For GaCuCl4 (Cmmm), we look for the pressure that gives a volume per atom of 17.8 Å³ within 0.1 Å³. Each run is a calculation with PBEsol in VASP. Each run must use one of the following settings: 0, 2, 4, 6 and 8 GPa.

Starting at 4 GPa, the value comes out as 18.8 Å³. It is known that pressure lowers the volume per atom. With the present value too high, the search therefore continues with 8 GPa, and the result is 17.8 Å³. The result falls within the tolerance, and the search stops after two runs.